The volume per atom of Cd4TeSe3 (P3m1) as a function of biaxial strain in the (0001) plane

Calculations with PBE in GPAW 26.7.0 serve to find the biaxial strain in the (0001) plane that brings the volume per atom of Cd4TeSe3 (P3m1) to 32.0 Å³, to within 0.1 Å³. Calculations are available only at -2.4, -1.2, 0, +1.2 and +2.4 %, so the answer must be chosen from these settings.

The first run, at −1.2 %, gives 30.7 Å³.

It is known that stretching a crystal usually gives it more volume. The present value is too low, so the search moves to 0 % and obtains 31.1 Å³.

From a linear estimate based on the last two runs, the target should lie near +2.7 %. The run at +2.4 %, the nearest available setting, gives 32.0 Å³.

The result is within the tolerance, which ends the search after three runs.

A complete list of the runs, in the order they were made, appears in the table below.

```
strain (%),volume per atom (Å³)
-1.2,30.7
0,31.1
2.4,32.0
```